# Al2SbAs (P3m1): setting the lattice parameter a by share of As replaced by P

This section looks for the share of As replaced by P that brings the lattice parameter a of Al2SbAs (P3m1) to 4.121 Å within 0.004 Å. Each run is a PBEsol calculation in VASP 6.6.1. Runs can only be done at the following settings: 0, 33.3, 66.7 and 100 %.

We start at 0 % and get 4.176 Å.

The first run used the setting at one end of the range, and its result was already too high. That leaves only the settings on one side, so the next run uses 33.3 %, which gives 4.149 Å.

Fitting a straight line to the last two points gives about 68 %. The closest setting we can use is 66.7 %, with a result of 4.122 Å.

That is close enough to 4.121 Å, and the search ends after three runs.